This example searches 13 crystals that contain chromium for a volume per atom of 20.890 Å³, within 0.500 Å³. Using SIESTA 5.4.2 with LDA, we calculate the candidates one by one.

The following table lists the candidates together with their mean atomic mass, which is already known.

| candidate | structure | mean atomic mass (u) |
|---|---|---|
| Nb2Cr2CN | P4mm | 52.64 |
| Cr2WMoN4 | P3m1 | 54.98 |
| Cr2Cu6BrClO8 | P4mm | 40.48 |
| CrAs | NiAs type | 63.46 |
| TaCr2W2 | I4/mmm | 130.52 |
| CrP | NiAs type | 41.48 |
| Cr2SbTe2 | P6_3/mmc | 96.19 |
| CrMoO6 | P4/mmm | 30.49 |
| CrSb | NiAs type | 86.88 |
| NaCrSe2 | R-3m | 58.23 |
| CrSb2 | Pnnm | 98.51 |
| CrAgP2Se6 | C2 | 69.56 |
| VCrNi8 | P4/m | 57.25 |

Earlier results for crystals that contain chromium show that those with a higher mean atomic mass mostly have a larger volume per atom, and this guides the choice of candidates.

For the first candidate, CrMoO6, the volume per atom is 12.437 Å³. As the value falls short of the target, a crystal with a higher mean atomic mass is chosen next. This is CrSb, at 86.88 u, and the result is 18.996 Å³. A straight line through the last two results puts the target at a mean atomic mass of about 103.16 u. Of the remaining candidates, CrSb2 comes nearest, with 98.51 u, and gives 21.133 Å³. This matches the target within the tolerance, so this crystal is the one we were looking for.